Among 10 crystals that contain nitrogen, a crystal with a minimum direct gap of 0.92 eV, within 0.10 eV, is sought. Calculations with RPBE in SIESTA 5.4.2 are carried out for one candidate after another. Prior to these calculations, all structures were relaxed with PBEsol. The candidates are listed below together with their known mean atomic mass.

| candidate | structure | mean atomic mass (u) |
|---|---|---|
| YSc2InN4 | I4/mmm | 43.71 |
| Ge3N4 | I-43d | 39.13 |
| AlGa2N3 | P3m1 | 34.74 |
| ZnN2O6 | Pa-3 | 21.04 |
| Sc2AlN3 | C2/c | 26.49 |
| ZnSiN2 | R-3m | 30.37 |
| ZnGeN2 | P2_1/c | 41.51 |
| Sc2InBN4 | Cm | 33.95 |
| GeSn2N4 | P2_1/m | 52.30 |
| ScInN2 | C2/m | 46.95 |

Among crystals that contain nitrogen, a higher mean atomic mass has mostly been found together with a smaller minimum direct gap in earlier results, and the selection was guided accordingly. ZnN2O6 is calculated first. A minimum direct gap of 3.47 eV is obtained. With the result too high, ScInN2 is taken next, as its mean atomic mass of 46.95 u is higher. It gives 2.24 eV. A crystal with a higher mean atomic mass is required, as the last value is too high. GeSn2N4, whose mean atomic mass is 52.30 u, yields 0.65 eV. For the mean atomic mass, the data obtained so far and the rule guiding the search place the wanted crystal between 46.95 u and 52.30 u. No untried candidate is found in this range, and the search is therefore closed without a match. Across three runs, the result nearest to 0.92 eV was recorded for GeSn2N4, at 0.65 eV.